### Looking among crystals of space group Cmcm for a given formation energy

Among 8 crystals of space group Cmcm, I want the one whose formation energy comes to -0.570 eV/atom within 0.020 eV/atom. The formation energy is calculated with SOGGA in VASP 6.6.1, candidate by candidate.

Table of volume per atom for the candidates, taken from earlier calculations:

| candidate | volume per atom (Å³) |
|---|---|
| ZrSi | 17.13 |
| ZrGa2 | 17.70 |
| NbSi | 14.99 |
| HfSi | 16.52 |
| ZrPb2 | 24.30 |
| TiSi | 14.40 |
| ZrSn2 | 22.11 |
| ZrGe2 | 17.55 |

Earlier results for crystals of space group Cmcm show that those with a larger volume per atom mostly have a higher formation energy. I use this to choose the next candidate. Run 1 is ZrGe2, giving -0.757 eV/atom. The result is too low. Next is ZrSn2, with a volume per atom of 22.11 Å³, which is larger. It gives -0.574 eV/atom. It matches -0.570 eV/atom within the tolerance, so this is the crystal I wanted.